Finding the biaxial strain in the (0001) plane that gives WS2 (P6_3/mmc) a wanted band gap

We want to find the biaxial strain in the (0001) plane at which WS2 (P6_3/mmc) attains a band gap of 1.362 eV, to within 0.005 eV. This is done with a series of calculations using HSE06@PBE in GPAW 26.7.0. It should be kept in mind that the geometries come from a prior relaxation with PBE+D3(BJ). The calculations, however, can only be carried out at -2.4, -1.2, 0, +1.2 and +2.4 %, and at no other settings.

At +1.2 %, the initial run gives a value of 1.326 eV. This is too low, and a single run does not tell us which way to move, so a second run is made at -1.2 %. It gives 1.362 eV. That is within the tolerance around the target of 1.362 eV, which brings the search to an end.